### Finding the right share of Se replaced by S for the mean nearest-neighbour distance of In2CdSe4 (I-4)

In this part we want to find the share of Se replaced by S at which the mean nearest-neighbour distance of In2CdSe4 (I-4) reaches 2.61 Å, within 0.01 Å. To answer this we ran calculations with r2SCAN in VASP. The runs were limited to 0, 25, 50, 75 and 100 %, so no other settings were available to us.

The first run, at 100 %, gives 2.49 Å.

The value from the first run, at the extreme setting, was too low. With only one direction left to go, we moved on to 50 %. This run gave 2.53 Å.

Since the last step helped but did not reach the target, we continued to 25 %, which gives 2.55 Å.

We moved in the right direction, just not far enough. Going on to 0 % gives 2.62 Å.

This is close enough to 2.61 Å, and we are done after four runs.

Between the runs we made, exactly 2.61 Å should be reached near 3.6 %.

Below is a table of all the runs mentioned above, kept in the order in which they were run.

\begin{tabular}{lr}
\hline
share replaced (\%) & mean nearest-neighbour distance (Å) \\
\hline
100 & 2.49 \\
50 & 2.53 \\
25 & 2.55 \\
0 & 2.62 \\
\hline
\end{tabular}